Here 11 crystals of space group P4/mmm that contain iridium are searched for a formation energy of −0.6506 eV/atom, within 0.0300 eV/atom, with one candidate at a time calculated by PET-MAD-S 1.6 in UPET 0.3.1. The following table gives the known mean atomic mass of each candidate.

| candidate | mean atomic mass (u) |
|---|---|
| NbCu2Ir | 103.05 |
| NbAl2Ir | 84.77 |
| Al2RhIr | 87.27 |
| Al2CuIr | 77.43 |
| AgIr2W | 169.04 |
| IrW | 188.03 |
| TiIr2W | 154.04 |
| NbIr | 142.56 |
| CuIr2W | 157.96 |
| AlIr2W | 148.82 |
| Al2Ir | 82.06 |

Among crystals of space group P4/mmm that contain iridium, a higher mean atomic mass has mostly gone with a higher formation energy in earlier results, and this guides the search.

To begin with, IrW is calculated and yields −0.2486 eV/atom. Too high a result calls for a lower mean atomic mass, and AlIr2W, with 148.82 u, gives −0.6355 eV/atom. The crystal thus meets the target within the tolerance, and the search ended.